Reaching a wanted mean nearest-neighbour distance in MgSiGeSnN4 (Cm) by adjusting the biaxial strain in the (001) plane

Our aim is to find the biaxial strain in the (001) plane at which MgSiGeSnN4 (Cm) has a mean nearest-neighbour distance of 1.845 Å, within 0.001 Å. To this end we carry out a series of r2SCAN calculations in VASP. We should keep in mind that runs are possible only at -1, 0, +1 and +2 %.

Our first run is made at -1 % and returns 1.841 Å. So far the result is too low. Physics tells us that stretching a crystal usually moves its atoms apart, and following that hint we move to 0 %, where the value comes out at 1.846 Å. The result therefore lies close enough to the target of 1.845 Å, and we stop after two runs. By interpolation between the runs, we can place the exact value of 1.845 Å at roughly -0.20 %.